Finding the biaxial strain in its plane that gives TiSnTeSe2S (single layer) the wanted mean nearest-neighbour distance

Using PET-MAD-S 1.6+D3(BJ) in UPET 0.3.1, we look for the biaxial strain in its plane at which the mean nearest-neighbour distance of TiSnTeSe2S (single layer) equals 2.5550 Å to within 0.0005 Å. Keep in mind that calculations are available only at 0, +0.5, +1 and +2 %, so the answer has to be one of these settings.

A first run at +1 % gives 2.5574 Å. So far the result is too high. Recall that stretching a crystal usually moves its atoms apart. Following that, we try +0.5 % next and obtain 2.5549 Å. This meets the target of 2.5550 Å within the tolerance, so no further runs are needed. For the record, interpolation between the runs places exactly 2.5550 Å near +0.520 %.